# Setting the share of Cs replaced by Rb to reach a wanted lattice parameter b for CsPbBr3 (Pnma)

Let us find the share of Cs replaced by Rb at which CsPbBr3 (Pnma) reaches a lattice parameter b of 4.5222 Å, to within 0.0010 Å. We try settings one at a time, calculating each with Quantum ESPRESSO 7.5 at the PBEsol level. Only the settings 0, 25, 50, 75 and 100 % are open to us, so we work with these.

As a starting point we take 25 %, which gives 4.5348 Å. The value is above the target, but a single run does not show the direction. A second run at 50 % gives 4.5301 Å.

The last two runs define a straight line that meets the target at around 92 %. At 100 %, the closest setting, we get 4.5218 Å. That is within the tolerance of the target, so no further runs are needed.